The question is which thickness of a film with (10-10) faces brings the density of states near the Fermi level of Pd2Si (P-62m) to 0.226 states/eV per atom, within 0.003 states/eV per atom. Calculations with PBEsol in VASP answer it. The available settings are 5.6, 11.2, 16.8 and 22.4 Å. No others can be run.

The first run, at 5.6 Å, gives 0.317 states/eV per atom. The first setting lay at the edge of the range. The resulting value was too high. The search could only continue in one direction. It continued with 11.2 Å. The value there is 0.257 states/eV per atom. The direction was right, the step too short. So the search continues to 16.8 Å. The result is 0.233 states/eV per atom. Right direction, too small a step. The next setting is 22.4 Å. It yields 0.225 states/eV per atom. This meets the target of 0.226 states/eV per atom within the tolerance. The search stops after four runs.